# Searching among crystals that contain aluminium for a crystal with a chosen band gap

The search covers 11 crystals that contain aluminium and looks for a band gap of 1.43 eV, allowing 0.07 eV. Candidates are calculated singly with revPBE+D3(BJ), using VASP. Structural relaxation was carried out earlier with PBEsol, and the relaxed structures served as input for these calculations.

The table below gives the mean atomic mass of each candidate, which is available before the search begins.

| candidate | mean atomic mass (u) |
|---|---|
| AlGa2N3 (Pm) | 34.74 |
| Al5As3P2 (Cm) | 42.16 |
| Li2AlAuAs2 (R3m) | 64.61 |
| AlGa2InP4 (C2) | 50.64 |
| Al5Cu3Ag2 (C2/m) | 54.13 |
| AlGa2As2N (Pm) | 55.05 |
| Al3Ga2InAs6 (Cm) | 65.40 |
| AlGa2InS6 (R3) | 47.36 |
| AlAuTe2 (R3m) | 119.79 |
| AlGa2As3 (Pm) | 65.20 |
| Al2GaIn5P8 (Fmm2) | 59.10 |

Earlier results for crystals that contain aluminium indicate that a higher mean atomic mass mostly goes with a smaller band gap, and the workflow uses this to choose among the candidates.

1. Beginning with AlGa2InP4, the workflow obtains a band gap of 1.72 eV.
2. With the last result too high, Al2GaIn5P8 is chosen next for its higher mean atomic mass of 59.10 u. Its calculation gives 1.42 eV.

This crystal is therefore the one the search was looking for, and the search ends after two runs.